Which of 13 crystals with the half-Heusler structure comes to a lattice parameter a of 6.1647 Å, within 0.0400 Å, is found by calculating the candidates one after another with PBEsol in the unnamed code.

Each candidate comes with a known mean atomic mass, as listed here.

| candidate | mean atomic mass (u) |
|---|---|
| HfNF | 70.50 |
| TiCoSb | 76.19 |
| LaPtSn | 150.90 |
| InAuPd | 139.40 |
| MgZnSn | 69.46 |
| FeNiSb | 78.77 |
| TiSeO | 47.61 |
| ZrSeO | 62.06 |
| CaCuBi | 104.20 |
| NbNiSi | 59.89 |
| HfRhP | 104.12 |
| YPtSn | 134.23 |
| HfSeO | 91.15 |

Earlier results for crystals with the half-Heusler structure show that those with a higher mean atomic mass mostly have a larger lattice parameter a as well. This trend guides the choice among the candidates.

We start with LaPtSn. Its lattice parameter a is 6.7870 Å. To bring the value down toward the target, we take CaCuBi, with a lower mean atomic mass of 104.20 u. Its result is 6.5772 Å. This is too high, so the next candidate should have a lower mean atomic mass: TiCoSb, with 76.19 u. It gives 5.8179 Å. A linear estimate from the two latest results suggests a mean atomic mass of roughly 88.98 u. Among those not yet tried, HfSeO is nearest, with 91.15 u. Its result is 5.8952 Å. Since the value falls short, the search moves to HfRhP, whose mean atomic mass of 104.12 u is higher. It gives 5.8986 Å. No crystal turns up at the end of this search. What the calculations have shown, combined with the rule used to pick candidates, is that the right mean atomic mass should fall between 104.12 u and 104.20 u. None of the candidates still untested has a value in that interval. Among the five runs carried out, HfRhP came nearest, at 5.8986 Å.